The task was to find the thickness of a film with (100) faces at which the minimum direct gap of GeO2 (rutile) reached 2.21 eV, within 0.02 eV. This was answered with calculations using PBEsol in Quantum ESPRESSO. The available settings were 6.6, 8.9, 11.1 and 13.3 Å, and no runs were made at other values.

At 6.6 Å, the first calculation gave 2.44 eV. The opening run sat at one end of the range of settings, and its result was too high. That left settings on one side only, and the run at 11.1 Å that followed gave 2.08 eV.

Since the target fell between the values at 6.6 Å and 11.1 Å, we chose 8.9 Å, which lies between them, and obtained 2.22 eV. This was close enough to the target, and we stopped the search at that point.